### Searching crystals of space group Pm that contain tin for a chosen net spin moment per atom

We ask which of 11 crystals of space group Pm that contain tin has a net spin moment per atom of 0.39 μB, within 0.05 μB. The net spin moment per atom is calculated with PBE in VASP, one candidate at a time.

The volume per atom of every candidate is already known from earlier calculations and is collected below.

| candidate | volume per atom (Å³) |
|---|---|
| Fe3Mo3GeSn | 14.8 |
| Zr18Co5Sn4 | 20.7 |
| CoPt7GeSn3 | 16.8 |
| Mn4Co4Si3Sn | 12.9 |
| Mn3Cu2AuSn2 | 15.9 |
| CoNi3Ag2Sn2 | 15.1 |
| Mn3Ni3Sn2 | 14.2 |
| Hf18Co5SiSn3 | 19.7 |
| CoAg2Sn | 17.4 |
| Co2Ag3PdSn2 | 16.8 |
| Ti18Fe5Sn4 | 16.8 |

Earlier results for crystals of space group Pm that contain tin show that those with a larger volume per atom mostly have a smaller net spin moment per atom. This trend guides the choice among the candidates.

A first calculation on Zr18Co5Sn4 yields 0.00 μB. As the value is too low, the next candidate should have a smaller volume per atom. For Hf18Co5SiSn3, with 19.7 Å³, the calculation gives 0.00 μB. This is too low, so a crystal with a smaller volume per atom is chosen next: CoAg2Sn, with a volume per atom of 17.4 Å³. It gives 0.36 μB. Since this result falls within the tolerance, this is the crystal that was sought, found after three runs.